Finding a crystal with a chosen maximum zone-centre phonon frequency without LO shift among crystals of space group P-3m1 that contain sulfur

Question: which of 11 crystals of space group P-3m1 that contain sulfur has a maximum zone-centre phonon frequency without LO shift of 260.6 cm⁻¹, within 6.0 cm⁻¹? The maximum zone-centre phonon frequency without LO shift is calculated one candidate at a time with LDA in SIESTA.

The candidates and their mean nearest-neighbour distances, as found in earlier calculations, are as follows.

```
candidate,mean nearest-neighbour distance (Å)
In2SeS,2.5838
Ge3SeS2,2.6982
PtSnS4,2.4809
In2SeS2,2.5044
TiSnS4,2.4832
BaNa2S2,2.8464
ZrTiS4,2.4702
PtSn2S6,2.5188
Pb3SeS2,2.9610
ZrHfS4,2.5237
ReSeS,2.4232
```

In earlier results for crystals of space group P-3m1 that contain sulfur, mean nearest-neighbour distance and maximum zone-centre phonon frequency without LO shift mostly move in opposite directions: a larger mean nearest-neighbour distance goes with a lower maximum zone-centre phonon frequency without LO shift. The next candidate is chosen on that basis.

1. The search starts at TiSnS4, which gives a maximum zone-centre phonon frequency without LO shift of 377.0 cm⁻¹.
2. The result is too high. Moving to a larger mean nearest-neighbour distance, BaNa2S2 at 2.8464 Å gives 229.1 cm⁻¹.
3. To bring the value up, Ge3SeS2 is chosen for its smaller mean nearest-neighbour distance (2.6982 Å). Result: 262.8 cm⁻¹.

That is within the tolerance around the target of 260.6 cm⁻¹, so this crystal is the answer. The search took three runs.